To find which of 12 crystals of space group P6_3/mmc has a band gap of 1.6 eV within 0.2 eV, I calculated the candidates one by one using VASP 6.6.1 at the HSE06 level. I took the structures from an earlier relaxation with PBEsol. Below, each candidate is listed with its mean atomic mass, which is already known.

| candidate | mean atomic mass (u) |
|---|---|
| Ba3LiN | 87 |
| GaCuS2 | 49 |
| ZnSe | 72 |
| HfBeSi | 72 |
| BaAuAs | 136 |
| LiO | 11 |
| ZnS | 49 |
| Ti3Ga | 53 |
| KLiS2 | 28 |
| SrIF | 78 |
| BaTiO3 | 47 |
| HgTe | 164 |

The choice was guided by earlier results for crystals of space group P6_3/mmc, in which a higher mean atomic mass mostly came with a smaller band gap. I began with Ba3LiN, which gave 0.0 eV. To bring the value up, I chose GaCuS2, whose mean atomic mass is lower at 49 u. Its result was 1.5 eV. With this result inside the tolerance, this crystal is the one sought, found after two runs.